Calculations with PBE in VASP 6.6.1 are used to find which of 15 crystals that contain caesium reaches a mean nearest-neighbour distance of 3.0684 Å, within 0.0500 Å. We go through the candidates one by one. Each candidate comes with a known mean atomic mass, as listed here.

```
candidate              structure  mean atomic mass (u)
CsK3Li2La2Cl12             P-4m2                    48
Cs2Au2IBr5                  Fmm2                   119
CsNaF3          cubic perovskite                    43
Cs3FeF6                    Fm-3m                    57
CsLaTaFeO6                 F-43m                    60
Cs3SbAsI9                   P3m1                   124
Cs2Cd2I3Cl3                P-4m2                    98
Cs2LiMnC6N6                Fm-3m                    30
Cs2InAgBr6                 Fm-3m                    97
CsKBr2                      R-3m                    83
CsYSn2O6                  P4/mmm                    56
Cs2GaAgF6                  Fm-3m                    56
CsRbBr2                     R-3m                    95
Cs6IClO2                   P-6m2                    99
CsCaIBr2                    Pmma                    92
```

Earlier results for crystals that contain caesium show that those with a higher mean atomic mass mostly have a larger mean nearest-neighbour distance. We use this to guide the choice.

The first candidate is CsK3Li2La2Cl12, which gives 2.8329 Å. That is too low, so next we pick a crystal with a higher mean atomic mass: CsLaTaFeO6, at 60 u. It gives 2.1902 Å. With CsLaTaFeO6 we moved away from the target, not toward it. The mean atomic mass is a guide, not a rule, so the search continues. We are below the target, so the next crystal should have a higher mean atomic mass. Cs6IClO2 fits, with 99 u, and gives 3.0888 Å. That value is near enough to the target, and we stop here with this crystal.